# Crystals of space group C2/c screened for a given Debye temperature

Among 9 crystals of space group C2/c, one with a Debye temperature of 361 K ± 10 K is to be found. PBE calculations in the unnamed plane-wave code are made for one candidate at a time. Values of volume per atom, known for each candidate from previous calculations, are summarised in the following table.

```
candidate  volume per atom (Å³)
BaS2                     29.959
ScTaO4                   11.311
Ba2MnO3                  18.181
NaLiAg2O2                14.786
BaNaCuO2                 18.098
Sr2Ca                    50.343
BaCuAgO2                 18.095
SrCa2                    46.152
ScNbO4                   11.263
```

The candidates were chosen with the help of a trend seen in earlier results for crystals of space group C2/c: where the volume per atom is larger, the Debye temperature is mostly lower.

1. The search is started with NaLiAg2O2. Its Debye temperature is found to be 247 K.
2. With the result below the target, ScNbO4 is calculated next, as its volume per atom of 11.263 Å³ is smaller. This yields 465 K.
3. Fitting a straight line to the last two results gives a volume per atom of about 12.944 Å³. So ScTaO4 is next, at 11.311 Å³. Its result is 423 K.

Search outcome: no match. According to the guiding rule and the values computed so far, the wanted crystal should have a volume per atom in the range 11.311 Å³ to 14.786 Å³. No candidate left untested falls within this range. The closest value, 423 K, was given by ScTaO4.